At which biaxial strain in the (0001) plane does the density of BaSrTi2O6 (R3m) come to 5.51 g/cm³? The tolerance is 0.02 g/cm³. Runs are done with PBE in Quantum ESPRESSO. Calculations can be done for -3, -2, -1 and 0 % and for no other settings.

The first run is at −3 %. It gives 5.63 g/cm³. The value so far is too high. It is known that stretching a crystal usually lowers its density. So the next setting is −1 %. It gives 5.45 g/cm³. By a straight line through the last two results, the target lies near −1.7 %. −2 % is the closest setting available. It yields 5.54 g/cm³. No setting reaches the target of 5.51 g/cm³. The neighbouring settings −2 % and −1 % give results on either side of it. Neither result is within the tolerance. The closer one is −2 %, with 5.54 g/cm³. A straight line between the two results reaches the target at about −1.7 %.